# Search among films with (100) faces that contain tin for a target surface energy

Objective: a surface energy of 0.51 J/m² ± 0.03 J/m² among 14 films with (100) faces that contain tin. Method: PET-OMAD-S in UPET 0.3.1, one candidate per run.

Table of mean nearest-neighbour distances for all candidates, taken from earlier calculations:

```
candidate         crystal structure    film  mean nearest-neighbour distance (Å)
Cu2AgAuSn2(100)                I4mm   6.2 Å                               2.6337
Sn2Pb3Te4Se(100)               I4mm   6.7 Å                               2.8933
Ni3Sn(100)                     Pmmn   6.3 Å                               2.5235
AlSnBrN2(100)                 I-4m2   5.5 Å                               2.0287
SnSiO4(100)                     I-4  10.5 Å                               1.6948
LaCu2Sn2(100)                P4/nmm   4.5 Å                               2.6702
SnPb4Se5(100)                I4/mmm   6.4 Å                               2.8603
HfSnS4(100)                    P2_1  18.6 Å                               2.4682
SnBi(100)                     I-4m2  18.6 Å                               3.0750
Al3Sn(100)                   I4/mmm  10.6 Å                               2.9275
SnPb2S3(100)                   Immm   8.3 Å                               2.6728
Cu2AgSn(100)                 Pmn2_1   8.9 Å                               2.6417
TiSnAs2Te2(100)                Imm2   5.5 Å                               2.6794
Sn(100)                      I4/mmm   9.9 Å                               3.1639
```

Guiding rule, from earlier results for films with (100) faces that contain tin: the mean nearest-neighbour distance and the surface energy mostly move in opposite directions, so a larger mean nearest-neighbour distance points to a lower surface energy.

1. The search begins with SnPb2S3(100), for which the result is 0.31 J/m².
2. The result is too low. HfSnS4(100), with a smaller mean nearest-neighbour distance (2.4682 Å), follows and gives 0.50 J/m².

The value agrees with 0.51 J/m² within tolerance, which identifies this crystal as the one being searched for.